For Na2ZnBr4 (Pnma), the density depends on the biaxial strain in the (001) plane. The aim is to find the setting that gives 3.54 g/cm³ within a tolerance of 0.01 g/cm³, and r2SCAN calculations in VASP are used for this. Calculations can be carried out at the following settings only: -2.25, -1.5, -0.75 and 0 %.

At 0 %, the calculation yields 3.47 g/cm³. The next setting is fixed by the observation that stretching a crystal usually lowers its density. As the present value is too low, the run is made at -1.5 %. It gives 3.54 g/cm³. The result agrees with the target within the tolerance, so the search is stopped after two runs.